**Locating the pressure at which WMoO6 (Amm2) attains a given lattice parameter c**

We sought the pressure at which the lattice parameter c of WMoO6 (Amm2) reaches 5.48 Å to within 0.01 Å, using MACE-MPA-0 calculations in MACE. Runs are available at 0, 1.5, 3, 4.5 and 6 GPa and at no other settings.

We began at 0 GPa, which yielded 5.58 Å. It is known that pressure usually shortens the lattice parameters. With the current value too high, the search moved to 3 GPa, where the result was 5.52 Å. A linear estimate based on the last two runs places the target near 5.0 GPa. We therefore calculated at 4.5 GPa, the closest available setting, and obtained 5.50 Å. From a linear estimate through the last two runs, the target should be reached at roughly 6.0 GPa. At 6 GPa, the closest accessible setting, the value was 5.47 Å. With this value inside the tolerance, the search was concluded.